### Which of the crystals that contain carbon has the wanted shear modulus

Among 13 crystals that contain carbon, the question is which has a shear modulus of 132.0 GPa, within 5.0 GPa. To answer it, candidates are calculated in turn with PET-OMAD-S in UPET. Values of the formation energy for all candidates, known from earlier calculations, are given here.

```
candidate	structure	formation energy (eV/atom)
TaNbWC3	P3m1	-0.38
NbSiC2	R3m	0.11
Hf3TaC4	Pm-3m	-0.97
HfC	zinc blende	-0.24
ZrVWC3	P3m1	-0.45
ZrTiC2	C2/m	-0.86
Ti2VC3	P-3m1	-0.82
TiTaC	Imma	-0.67
TiTa2W2C5	C2/m	-0.45
TaNbVC2	R3m	-0.57
MgPbC2N4	C2/m	-0.27
HfNb2CN2	P3m1	-1.21
Ta2Nb4C3	P-3m1	-0.58
```

To choose among the candidates, we use what earlier results for crystals that contain carbon show: a higher formation energy mostly comes with a lower shear modulus.

1. The first calculation, for ZrVWC3, gives a shear modulus of 170.9 GPa.
2. The value is too high. A higher formation energy should help, so HfC (-0.24 eV/atom) is next. Its result is 42.6 GPa.
3. A straight line through the last two results puts the target at a formation energy of about -0.39 eV/atom. Of the candidates left, TaNbWC3 comes nearest (-0.38 eV/atom), and it gives 134.6 GPa.

That is within the tolerance of the target, and this crystal is the one we wanted.